### Screening crystals of three elements for a required minimum direct gap

We look among 11 crystals of three elements for one with a minimum direct gap of 2.59 eV, to within 0.20 eV. Each candidate is calculated separately with PBE+D2 in ABINIT 10.8.3. Keep in mind that the geometries come from an earlier relaxation with PBE.

The candidates and their known mean atomic mass are listed below.

```
candidate  structure  mean atomic mass (u)
NaMgSb        P4/nmm                  56.4
GaSbN2          P3m1                  54.9
ZnCdTe2        P-4m2                 108.2
NaHO            Cmcm                  13.3
GaInN2          P3m1                  53.1
MgGeN2          R-3m                  31.2
Al3InO6           R3                  29.2
Mg3ZnO4       P4/mmm                  25.3
ScAl3O6           R3                  22.2
GaAlN2          P3m1                  31.2
YAl3O6            R3                  26.6
```

In earlier results for crystals of three elements, candidates with a higher mean atomic mass mostly showed a smaller minimum direct gap. That trend guides the selection here. First up is Al3InO6, with a calculated minimum direct gap of 3.60 eV. Since the value is too high, the next choice is GaInN2, whose mean atomic mass of 53.1 u is higher. It yields 0.26 eV. The result falls short, so we pick MgGeN2, with a lower mean atomic mass of 31.2 u. Its result is 2.68 eV. That meets the requirement, and this crystal is the one the search was after. The search took three runs.